Calculations with HSE06 in VASP were run one candidate at a time to find which of 14 crystals that contain vanadium gives a band gap of 4.0 eV within 0.2 eV. All calculations used structures previously relaxed at the PBE+D3(BJ) level.

The mean atomic mass of each candidate was already known and is listed below.

| candidate | structure | mean atomic mass (u) |
|---|---|---|
| Ti2VSe2S4 | P3m1 | 48.1 |
| VInN2Cl2 | Cm | 44.1 |
| ZrVS4 | P-3m1 | 45.1 |
| HfVSe3S | P3m1 | 83.1 |
| VPt2Se6 | C2/m | 101.7 |
| ScVAs2Cl2 | Pm | 52.8 |
| TaVW2O11 | R3m | 51.7 |
| TaVSe5 | Pm | 89.5 |
| VAlSe4 | P2/m | 65.6 |
| VSbC2 | R3m | 49.2 |
| VF4 | Cmmm | 25.4 |
| V2O5 | Pmmn | 26.0 |
| VCl2 | C2/m | 40.6 |
| TaVO5 | P2_1/m | 44.6 |

For crystals that contain vanadium, earlier results indicated that the band gap was mostly smaller where the mean atomic mass was higher. The search made use of this.

The search started with ZrVS4, which gave 0.0 eV. Too low. The next candidate, VF4, had a lower mean atomic mass (25.4 u) and gave 4.0 eV. The result met the target of 4.0 eV within the tolerance, so this was the crystal being sought.